We look among 14 crystals of three elements for one with a density of 5.926 g/cm³, within 0.300 g/cm³. The density is calculated for one candidate at a time, with MACE-MPA-0 in MACE.

For each candidate, the known mean atomic mass is given below.

| candidate | mean atomic mass (u) |
|---|---|
| Rb2PbO3 (Cmcm) | 71 |
| NiAg2Sn (Heusler) | 98 |
| LaNiO3 (R-3c) | 49 |
| WMo6C7 (P-6m2) | 60 |
| NbMo2Si6 (C222) | 50 |
| AuRhSn2 (P-3m1) | 134 |
| CaAl2Si2 (P-3m1) | 30 |
| Ga12Co3Ir (Amm2) | 75 |
| PdPb2O3 (Immm) | 95 |
| ZnNi2O4 (I4_1/a) | 35 |
| Ga4SbP3 (P-43m) | 62 |
| KHgSe (C2/m) | 106 |
| LiMg2Zn (Heusler) | 30 |
| ZrTaSi2 (Pmc2_1) | 82 |

This trend holds for crystals of three elements in earlier results: a higher mean atomic mass mostly means a higher density. It guides the next choice.

1. The search begins with Ga12Co3Ir, which gives 7.701 g/cm³.
2. Since the value is too high, we try NbMo2Si6. Its mean atomic mass of 50 u is lower. The result is 6.039 g/cm³.

This crystal matches the target of 5.926 g/cm³. No further candidates are needed.